# Screening of crystals of space group Fm-3m for a target maximum atomic spin moment

The question addressed is which of 15 crystals of space group Fm-3m has a maximum atomic spin moment of 1.1 μB, within 0.2 μB. The maximum atomic spin moment is calculated one candidate at a time with PBE+U in VASP 6.6.1.

The volume per atom of each candidate, as known from earlier calculations, is listed in the following table.

\begin{tabular}{lr}
\hline
candidate & volume per atom (Å³) \\
\hline
K2NaGdCl6 & 31.4 \\
NaTl2NiF6 & 14.9 \\
Eu6Zn23Si & 19.6 \\
Gd6Mg17Sn6C & 23.8 \\
Ca2VNiO6 & 11.2 \\
CsK2CrF6 & 20.9 \\
Gd3Cd8Ir4 & 20.9 \\
Ba2NbNiO6 & 13.7 \\
KTl2FeF6 & 18.4 \\
Ba2MnCrO6 & 12.6 \\
Rb3GdF6 & 23.5 \\
Sr2CrReO6 & 12.4 \\
V3SnO4F6 & 10.1 \\
Ca2HfMnO6 & 12.1 \\
Rb2InNiF6 & 16.6 \\
\hline
\end{tabular}

Earlier results for crystals of space group Fm-3m show that those with a larger volume per atom mostly have a larger maximum atomic spin moment. This trend is used to guide the choice of candidates. A first calculation was made for Ca2HfMnO6, giving 3.0 μB. Since the result was too high, V3SnO4F6 was chosen next for its smaller volume per atom of 10.1 Å³. A value of 1.2 μB was obtained. The target of 1.1 μB is met by this crystal, so the search is ended here.